An electron affinity of 2.922 eV, within 0.100 eV, is wanted from one of 10 films with (001) faces. Calculations with PBE in CP2K 2026.2 test the candidates one after another. All crystal structures had been relaxed with PBEsol before these calculations.

Earlier calculations give the band gap of each candidate:

\begin{tabular}{lrrr}
\hline
candidate & crystal structure & film & band gap (eV) \\
\hline
LaScO3(001) & Pnma & 5.6 Å & 3.438 \\
LiAlO2(001) & P4\_12\_12 & 9.4 Å & 3.829 \\
TiO2(001) & I4\_1/amd & 7.2 Å & 1.534 \\
ScAlO3(001) & Pnma & 9.8 Å & 3.603 \\
ZrSeO(001) & P2\_13 & 11.6 Å & 1.472 \\
MgZr2O5(001) & Cmcm & 10.4 Å & 3.872 \\
ZnP2(001) & P4\_32\_12 & 18.4 Å & 1.424 \\
CdSnO3(001) & Pnma & 5.5 Å & 0.912 \\
ZrGeO4(001) & I4\_1/a & 10.5 Å & 3.865 \\
Ca2VN3(001) & C2/c & 17.2 Å & 1.576 \\
\hline
\end{tabular}

A guide for films with (001) faces: when the band gap is larger, the electron affinity is mostly smaller. Earlier results show this.

We start with LiAlO2(001), which gives 2.570 eV. The value is too low. Next comes LaScO3(001), whose band gap is smaller, at 3.438 eV. It gives 2.071 eV. LaScO3(001) breaks the rule, since its result moved away from the target. The band gap alone does not decide. We continue. Since the value is too low, the next candidate has a smaller band gap. That is TiO2(001), with 1.534 eV. Its result is 4.701 eV. The value is too high. Next comes Ca2VN3(001), whose band gap is larger, at 1.576 eV. It gives 2.952 eV. Ca2VN3(001) gives 2.952 eV, close enough to 2.922 eV. The search ends after four runs.